The aim was to find, among 14 crystals that contain bromine, one whose band gap is 4.186 eV to within 0.200 eV. I used PBEsol in VASP and calculated one candidate at a time.

The following table shows, for every candidate, the formation energy known from earlier calculations.

```
candidate,formation energy (eV/atom)
Cs2NaLaBr6 (Fm-3m),-1.9837
Cs2BrCl (Heusler),-1.9389
CdBiS2Br (C2/m),-0.6327
LiH2BrO (Cmcm),-1.3678
Cs2Sn2BrCl5 (I4/mmm),-1.4637
MgCrPBr (Pmm2),-0.2845
RbVBr3 (P6_3/mmc),-1.3226
Sc2PBr (P4/mmm),-1.0077
Cs2Ga2Br3Cl3 (Fmm2),-1.3858
Ag5Br2Cl3 (Immm),-0.4010
Cs2CuSbBr6 (P4/mmm),-1.1340
Cu5Br4F (I4/mmm),-0.2724
Na2PdBr3Cl (Amm2),-1.1608
Rb2SeBr6 (Fm-3m),-1.0922
```

I relied on a trend seen in earlier results for crystals that contain bromine: where the formation energy is higher, the band gap mostly falls.

A first run for Cs2Sn2BrCl5 gives 0.400 eV.

Too low, so I looked for a lower formation energy and took Cs2NaLaBr6 (-1.9837 eV/atom). The result is 4.227 eV.

This crystal is the one I was looking for.